**A crystal with a chosen maximum zone-centre phonon frequency without LO shift from among crystals that contain selenium**

We search 12 crystals that contain selenium for one with a maximum zone-centre phonon frequency without LO shift of 344.3 cm⁻¹ (to within 10.0 cm⁻¹), calculating candidates one by one with PET-OMAD-S+D3(BJ) in UPET.

For each candidate, the mean nearest-neighbour distance is already known from earlier calculations:

| candidate | structure | mean nearest-neighbour distance (Å) |
|---|---|---|
| MoSeS | P-6m2 | 2.44 |
| Zn5Te2Se2S | Imm2 | 2.43 |
| Mo2TeSe3 | P3m1 | 2.54 |
| W2Mo2SeS7 | Pm | 2.39 |
| InCd2CuSe4 | I-42m | 2.46 |
| Cd5Te3Se2 | I-4m2 | 2.68 |
| Zn6TeSe3S2 | P3m1 | 2.37 |
| Zn5HgTe3Se3 | P3m1 | 2.49 |
| Mo2SeS3 | P3m1 | 2.40 |
| Zn6Se5S | Cm | 2.37 |
| SnBiSbSe4 | I-4m2 | 2.83 |
| Al2SeS | R3m | 2.37 |

Since earlier results for crystals that contain selenium mostly pair a larger mean nearest-neighbour distance with a lower maximum zone-centre phonon frequency without LO shift, we choose candidates accordingly.

Our first calculation, for W2Mo2SeS7, yields 453.8 cm⁻¹. The value is above the target. The next candidate should have a larger mean nearest-neighbour distance. Mo2TeSe3 has 2.54 Å, and it gives 348.6 cm⁻¹. This is the crystal we were after, which completes the search.